# Ge2Sn2TeSe3S4 (single layer): biaxial strain in its plane needed for a given film height

Ge2Sn2TeSe3S4 (single layer), film height. Want 3.31 Å, within 0.01 Å. Will scan biaxial strain in its plane. PBEsol calculations in GPAW. Settings are limited to -1.6, -0.8, 0, +0.8 and +1.6 %. Other values cannot be run.

Started at 0 %. Result: 3.33 Å. Value too high so far. Direction unknown, so tried +0.8 %. Got 3.31 Å. This is within the tolerance of the target. The search ends.